### Finding the thickness of a film with (100) faces that gives NaCuSe (P4/nmm) the mean nearest-neighbour distance we want

For NaCuSe (P4/nmm), we look for the thickness of a film with (100) faces that brings the mean nearest-neighbour distance to 2.544 Å, within 0.003 Å. Each run uses MACE-MPA-0 in MACE. The runs are limited to 4, 6, 8.1 and 10.1 Å, and nothing in between.

At 10.1 Å, our first calculation gives 2.611 Å. Starting at an end of the range, we get a value that is too high. That leaves one direction to search in. 6 Å comes next and gives 2.584 Å. We move in the right direction, just not far enough. Next comes 4 Å, and it gives 2.545 Å. We now hit 2.544 Å within the tolerance, which finishes the search after three runs.

The table below lists every run from above, in the order we ran them.

```
thickness (Å)  mean nearest-neighbour distance (Å)
10.1                                         2.611
6                                            2.584
4                                            2.545
```